Among 11 films with (110) faces, the search looks for an ionisation energy of 5.0 eV, within 0.1 eV. Each candidate is calculated in turn with PBEsol in SIESTA 5.4.2. Structural relaxation used a different method, PBE.

The table lists the band gap of every candidate, taken from earlier calculations.

| candidate | crystal structure | film | band gap (eV) |
|---|---|---|---|
| TiC(110) | zinc blende | 10.0 Å | 0.2 |
| MgSnP2(110) | I-42d | 4.2 Å | 1.5 |
| CsNaAu2(110) | P4/mmm | 5.6 Å | 0.3 |
| GaN(110) | zinc blende | 4.8 Å | 1.2 |
| CsTlICl(110) | P4mm | 7.0 Å | 3.4 |
| Ba3ZnP2S(110) | P4/mmm | 16.5 Å | 0.6 |
| RuOsAs4(110) | P2/m | 5.3 Å | 0.1 |
| GeSn(110) | zinc blende | 11.0 Å, H-capped | 0.3 |
| In2Ge2O7(110) | C2/m | 15.9 Å | 1.3 |
| Ba2ZnMoO6(110) | Fm-3m | 5.8 Å | 2.2 |
| SiO2(110) | C222_1 | 13.2 Å | 1.4 |

Guide for films with (110) faces, from earlier results: a larger band gap mostly comes with a higher ionisation energy.

First: GeSn(110), with an ionisation energy of 4.4 eV. Too low, so next is Ba3ZnP2S(110), with its larger band gap (0.6 eV). It comes out at 2.8 eV. The rule of thumb fails for Ba3ZnP2S(110), whose result moved off target. Since band gap is not all that counts, more candidates follow. To bring the value up, Ba2ZnMoO6(110) follows, whose band gap of 2.2 eV is larger. Result: 5.0 eV. With this result the search is complete: this crystal meets 5.0 eV.